I want to find the pressure at which Si3Ge (P-4m2) has a lattice parameter c of 5.47 Å, within 0.01 Å. For this, I run PET-MAD-S 1.6 calculations in UPET. The protocol allows runs at 0, 1.5, 3 and 6 GPa and at no other settings.

My first calculation is at 0 GPa, with a result of 5.50 Å. So far the value is too high. It is known that pressure usually shortens the lattice parameters. I therefore choose 1.5 GPa as the next setting and obtain 5.47 Å. The result lies within the tolerance. I end the search after two runs.